Looking through crystals that contain lanthanum for the target formation energy

We search 11 crystals that contain lanthanum for one with a formation energy of −0.69 eV/atom, give or take 0.10 eV/atom, running r2SCAN in VASP for one candidate at a time. For each candidate, the mean nearest-neighbour distance is already known from earlier calculations. The table collects these values.

| candidate | mean nearest-neighbour distance (Å) |
|---|---|
| LaAl2BiO6 (R32) | 2.01 |
| LaRhAs (I4_1md) | 2.71 |
| La2Si2O7 (C2/m) | 1.77 |
| LaYRh2As2 (Pmm2) | 2.66 |
| La5YTa2O14 (C2/m) | 2.15 |
| LaNi2Ge2 (I4/mmm) | 2.55 |
| La2ScTaO7 (Cmmm) | 2.14 |
| La2AlBiO6 (P4/mmm) | 2.12 |
| LaLuAl2O6 (P4/mmm) | 2.00 |
| LaRhSn3 (I4mm) | 2.75 |
| La6Ag2SiGeS14 (P3) | 2.45 |

Among crystals that contain lanthanum, a larger mean nearest-neighbour distance mostly goes with a higher formation energy, according to earlier results. The search uses this to pick candidates.

LaAl2BiO6 goes first, with a formation energy of −2.99 eV/atom.

We need a higher value and turn to LaYRh2As2, with a larger mean nearest-neighbour distance of 2.66 Å. It returns −1.26 eV/atom.

Below target, so a larger mean nearest-neighbour distance is next: LaRhSn3 (2.75 Å) gives −0.70 eV/atom.

This crystal fits −0.69 eV/atom, so the search closes after three runs.